Determination of the biaxial strain in the (001) plane that yields a target density in CuAgHgI4 (P222)

The target is a density of 5.858 g/cm³ for CuAgHgI4 (P222), within 0.010 g/cm³. The corresponding biaxial strain in the (001) plane is located by a sequence of GFN1-xTB calculations in tblite 0.8.0. Runs can be performed at -2, -1, 0, +1 and +2 % and at no other settings.

Starting at 0 %, the calculation returns 5.748 g/cm³. The current value is too low. It is known that stretching a crystal usually lowers its density. The search therefore moves to −2 %, which yields 5.857 g/cm³. Since this is within the tolerance, the search terminates here, having required two runs.